**Finding the biaxial strain in the (11-20) plane at which Si2Ge3Sn3 (P3m1) attains a chosen mean nearest-neighbour distance**

At what biaxial strain in the (11-20) plane does Si2Ge3Sn3 (P3m1) reach a mean nearest-neighbour distance of 2.533 Å, within 0.001 Å? I addressed this with a series of PBEsol calculations in SIESTA. Calculations can be carried out only at the following settings: -1, -0.5, 0, +0.5 and +1 %.

I started the search at +1 %, which gave 2.556 Å. It is known that stretching a crystal usually moves its atoms apart. As my value so far was too high, I moved to +0.5 %, where the calculation gave 2.551 Å. The last two runs, joined by a straight line, point to about −1.30 %. At −1 %, the closest available setting, I obtained 2.533 Å. This lies within the tolerance around the target of 2.533 Å, so I ended the search after three runs.